**Crystals that contain oxygen with a desired elastic constant C12**

Which of 10 crystals that contain oxygen has an elastic constant C12 of 115 GPa, within 2 GPa? We calculate the elastic constant C12 one candidate at a time with MACE-MPA-0 in MACE.

Earlier calculations give the volume per atom of each candidate:

\begin{tabular}{lr}
\hline
candidate & volume per atom (Å³) \\
\hline
CdCoO2 (R3m) & 14.4 \\
NbVO4 (P-42\_1m) & 11.7 \\
AlFe2BiO6 (R3) & 11.5 \\
LaGdCuO4 (I4mm) & 13.8 \\
YAl2Ga5O12 (R3) & 10.2 \\
Lu2Si3N4O3 (P-42\_1m) & 11.6 \\
LaScAl2O6 (P4/mmm) & 10.4 \\
NaAgO (R3m) & 16.1 \\
HfSiO4 (F-43m) & 23.4 \\
Pb2SbPO6 (Fm-3m) & 13.1 \\
\hline
\end{tabular}

The choice is guided by earlier results for crystals that contain oxygen: those with a larger volume per atom mostly have a lower elastic constant C12. For NbVO4, the first candidate, the elastic constant C12 is 154 GPa. The value is too high. NaAgO, with a larger volume per atom (16.1 Å³), gives 45 GPa. From a straight line through the last two points, the target lies at a volume per atom near 13.3 Å³. We calculate Pb2SbPO6 (13.1 Å³) and obtain 115 GPa. This crystal is the one sought, and the search ends.